At what pressure does TiO2 (I4_1/amd) have a band gap of 3.369 eV, within 0.006 eV? HSE03 runs in VASP are used to find out. The crystal structures were relaxed beforehand with PBEsol. Runs are possible only at 0, 3, 6, 9 and 12 GPa.

The first run, at 3 GPa, gives 3.344 eV. That is too low. One run cannot show which way to go, so a second one follows at 6 GPa. It gives 3.317 eV. From the last two runs, a linear estimate gives roughly 0.2 GPa. 0 GPa is the nearest setting on offer, and it yields 3.366 eV. Close enough to 3.369 eV. The search stops after three runs.